At which strain along [1-100] under uniaxial stress does the volume per atom of WMo3 (R-3m) come to 15.68 Å³, within a tolerance of 0.01 Å³? This is established through calculations with EAM using LAMMPS. The set of permitted settings comprises -2.4, -1.2, 0, +1.2 and +2.4 % and nothing beyond these.

The search begins at 0 %, where the result is 15.75 Å³. The result so far is too high. The relation that stretching a crystal usually gives it more volume determines the side on which the search continues, and the calculation at −1.2 % yields 15.68 Å³. The result is therefore close enough to the target of 15.68 Å³, and the search ends after two runs.